This section searches 14 crystals of three elements for a mean nearest-neighbour distance of 3.01 Å, with a tolerance of 0.04 Å. We compute the mean nearest-neighbour distance of one candidate after another with PBEsol in the unnamed code.

The following table lists the mean atomic mass of each candidate, which is known beforehand.

| candidate | mean atomic mass (u) |
|---|---|
| Ga7As3P4 (R3) | 59.77 |
| FeAl2O4 (spinel) | 24.83 |
| WMoN2 (Cm) | 76.95 |
| LaVO3 (cubic perovskite) | 47.57 |
| Nb4SiC3 (P6_3/mmc) | 54.47 |
| Cd2TeSe (R-3m) | 107.85 |
| HfSnS4 (Cm) | 70.91 |
| PbZrO3 (Imma) | 69.28 |
| Al5GaAs6 (Pmm2) | 54.51 |
| Li4AgF5 (I4/mmm) | 23.06 |
| CaZrN2 (R-3m) | 39.83 |
| In4Sn3Pb (I-42m) | 127.83 |
| MgCdS2 (Cm) | 50.21 |
| YTaO4 (P2_1) | 55.64 |

For crystals of three elements, previous results indicate that mean atomic mass and mean nearest-neighbour distance mostly rise together, so that a higher mean atomic mass points to a larger mean nearest-neighbour distance. This serves as a guide in the search.

The search starts with CaZrN2. Its mean nearest-neighbour distance is 2.30 Å.

Too low a value calls for a higher mean atomic mass. With 107.85 u, Cd2TeSe fits, and its calculation yields 2.87 Å.

Drawing a straight line through the two latest results, we expect the target at a mean atomic mass of roughly 124.56 u. In4Sn3Pb, with 127.83 u, lies nearest among the rest. It yields 3.01 Å.

The result meets the target of 3.01 Å, so this crystal is the one sought.